### Locating a crystal with a specified density among crystals of space group Cmmm

Which of the 12 crystals of space group Cmmm has a density of 13.9 g/cm³, to within 0.3 g/cm³? The density is calculated for one candidate at a time with PET-OMAD-S in UPET 0.3.1. The mean atomic mass of each candidate is already known and is listed below.

| candidate | mean atomic mass (u) |
|---|---|
| NbAg | 100 |
| NbRuW2O8 | 57 |
| Zr3NbN4 | 53 |
| ScHfCo4Si4 | 57 |
| TiSi3O8 | 22 |
| Li7Pb2 | 51 |
| K2PbPBr | 79 |
| ScWO4 | 49 |
| MoSe2O9 | 33 |
| NbW | 138 |
| TaWSi2Ge2 | 94 |
| TiGeO4 | 31 |

Earlier results for crystals of space group Cmmm show that those with a higher mean atomic mass mostly have a higher density, and this guides the choice of the next candidate. First, NbRuW2O8 is calculated, giving 8.6 g/cm³. As the value falls short of the target, a crystal with a higher mean atomic mass is chosen next. This is TaWSi2Ge2, at 94 u, and the result is 10.7 g/cm³. Since the value is too low, NbW is tried next because of its higher mean atomic mass of 138 u. Its result is 13.9 g/cm³. That matches the target within the tolerance, and the search stops.